Which of 16 crystals of space group C2/m had a mean nearest-neighbour distance of 2.176 Å, within 0.040 Å? The mean nearest-neighbour distance was calculated for one candidate at a time with SevenNet-l3i5 in SevenNet 0.13.0. For each candidate, the mean atomic mass was known beforehand:

| candidate | mean atomic mass (u) |
|---|---|
| KCr2FeO8 | 27.2 |
| HfTi3S2O6 | 40.2 |
| Cd4PbS5 | 81.7 |
| Li2Au3H6 | 55.5 |
| TiIr3O8 | 62.7 |
| Ga3AlN4 | 36.5 |
| TiO2 | 26.6 |
| Mg2ZnO3 | 27.0 |
| Sc2Ge3Te3Se3 | 84.3 |
| Ta6Nb | 168.4 |
| Ca2ZrTeO6 | 39.5 |
| NiPdTe4 | 112.6 |
| Pb4SeS3 | 125.5 |
| Sc3In2N5 | 43.5 |
| Zr2HfTiO8 | 44.7 |
| Ga6FeMo | 71.3 |

Previous calculations on crystals of space group C2/m had shown a tendency for the mean nearest-neighbour distance to be larger when the mean atomic mass was higher. That tendency guided which candidate came next. The search began with Ta6Nb, which gave 2.869 Å. That was too high, so the next candidate had a lower mean atomic mass: NiPdTe4, with 112.6 u. It gave 2.613 Å. With the result too high, the next pick was Ga6FeMo, whose mean atomic mass was lower at 71.3 u. It gave 2.678 Å. Ga6FeMo went against the rule of thumb and moved the result away from the target. Other factors besides the mean atomic mass were at work, and the search continued. Since the value was above the target, TiO2 was tried next, with a lower mean atomic mass of 26.6 u. The result was 1.866 Å. Fitting a straight line to the two latest results gave a mean atomic mass of about 43.7 u. The nearest remaining candidate, Sc3In2N5 with 43.5 u, yielded 2.283 Å. According to a linear estimate, the target corresponded to a mean atomic mass of about 39.2 u. The best match left was Ca2ZrTeO6, at 39.5 u, giving 2.167 Å. That was close enough to 2.176 Å, so this crystal was the one the search had been looking for. It took six runs.